We search 10 crystals with the Heusler structure for one with a linear thermal expansion coefficient at 300 K of 17.85 ×10⁻⁶/K, within 0.70 ×10⁻⁶/K, and calculate the linear thermal expansion coefficient at 300 K with LDA in VASP for one candidate at a time. Earlier calculations provide the shear modulus of each candidate, listed below.

| candidate | shear modulus (GPa) |
|---|---|
| LiPd2Sn | 24.10 |
| LiAlCu2 | 48.86 |
| LiAlAg2 | 39.62 |
| LiGa2Ir | 43.38 |
| LiGa2Rh | 43.09 |
| Li2MgIn | 25.58 |
| LiAlAu2 | 40.02 |
| Li2MgTl | 22.17 |
| TiNbRu2 | 72.87 |
| Li2MgPb | 21.70 |

For crystals with the Heusler structure, earlier results show that the linear thermal expansion coefficient at 300 K mostly falls as the shear modulus rises, with a higher shear modulus giving a smaller linear thermal expansion coefficient at 300 K. This steers the search. For LiGa2Rh, the first candidate, we get 13.84 ×10⁻⁶/K. The result is too low, so we move to a crystal with a lower shear modulus: LiAlAg2, with 39.62 GPa. It gives 17.90 ×10⁻⁶/K. This crystal is the one the search looks for, so it ends here.